### Biaxial strain in the (111) plane as a means of setting the in-plane stress of Nb4AlTe8 (F-43m)

Using GPAW 26.7.0 at the PBEsol level, we search for the biaxial strain in the (111) plane at which Nb4AlTe8 (F-43m) attains an in-plane stress of -1.04 GPa, to within 0.30 GPa. No settings other than -3, -1.5, +1.5 and +3 % were included in the calculations.

The first calculation, at -3 %, gives -3.37 GPa.

The present value is too low. Because more stretching needs more tensile stress, the appropriate next setting is -1.5 %, and this yields -1.24 GPa.

This value meets the target within the tolerance, and no further calculations are required.